For Cs2AgBiBr6 (Fm-3m), we search for the pressure that yields a band gap of 1.545 eV, allowing a deviation of 0.020 eV. Each trial is a calculation with r2SCAN in GPAW. Runs can be made at 0, 1.5, 3 and 6 GPa, but not at values in between or beyond these.

At 0 GPa, the initial run gives a value of 1.638 eV. With the first setting at the end of the range giving a value that is too high, there is only one direction left in which to look. The search therefore continues with 1.5 GPa, which yields 1.537 eV.

Since this is within the tolerance, no further runs are needed, and the search ends after two runs. An interpolation between the runs places the setting for exactly 1.545 eV at about 1.38 GPa.